# Finding the biaxial strain in the (0001) plane at which W3MoSe6S2 (P3m1) reaches a target strain normal to the plane

For W3MoSe6S2 (P3m1), we look for the biaxial strain in the (0001) plane that gives a strain normal to the plane of −0.432 % within 0.060 %. Each run is a calculation with PBE+D3(BJ) in VASP 6.6.1. Runs are available at -1.6, -0.8, +0.8 and +1.6 % and at no other settings.

At −0.8 %, the calculation yields 0.302 %.
Because the current value is too high and a crystal that is stretched in a plane usually gets thinner across it, the setting is moved accordingly. The run at +0.8 % gives −0.296 %.
The direction is correct, yet the step was too small. We proceed to +1.6 % and obtain −0.590 %.
No available setting meets the tolerance. The target of −0.432 % falls between the results for the neighbouring settings +0.8 % and +1.6 %, and the closest result is that of +0.8 %, namely −0.296 %. Linear interpolation between the two places the target at about +1.17 %.